The aim is to find, among 11 crystals that contain boron, one with a band gap of 2.194 eV, within 0.050 eV. Candidates are calculated one by one with TPSS in VASP 6.6.1. Before these calculations, all structures were relaxed with PBE. The mean atomic mass of each candidate is already known and is listed below.

| candidate | structure | mean atomic mass (u) |
|---|---|---|
| WMoB4 | P-6m2 | 53.8 |
| Ga2InB3N6 | P3m1 | 30.9 |
| FeMoB8 | C2/m | 23.8 |
| LiAuSi2B2 | P-3m1 | 46.9 |
| BC2N | P222_1 | 12.2 |
| Al3InB2N6 | P3m1 | 25.1 |
| BPC2 | P222_1 | 16.5 |
| B5Sb3As2 | R3m | 56.9 |
| Ga2B3SbN6 | P3m1 | 31.5 |
| VMoB4 | P-6m2 | 31.7 |
| ScGa2B3N6 | P3m1 | 25.1 |

Earlier results for crystals that contain boron show that those with a higher mean atomic mass mostly have a smaller band gap. This guides the choice.

1. The search starts with LiAuSi2B2, which gives 0.000 eV.
2. Since the value is below the target, a candidate with a lower mean atomic mass follows: BC2N, at 12.2 u. Result: 2.171 eV.

This crystal meets the criterion, so no further candidates are checked.